The aim is to locate the strain along [110] under uniaxial stress for which the product of resistivity and mean free path of TiAl (P4/mmm) comes to 8.415 ×10⁻¹⁶ Ω m² within 0.020 ×10⁻¹⁶ Ω m², using PBEsol in SIESTA. Only -2.4, -1.6, -0.8 and 0 % are available as settings for the runs.

The search begins at -2.4 %, which gives 8.265 ×10⁻¹⁶ Ω m². The first run used the setting at the very end of the range, and its result was too low, so the search continued with the settings on the only side left, beginning with -1.6 %. It gave 8.421 ×10⁻¹⁶ Ω m².

That meets the target within the tolerance, so we can stop here. For exactly 8.415 ×10⁻¹⁶ Ω m², the interpolation between runs points to roughly -1.631 %.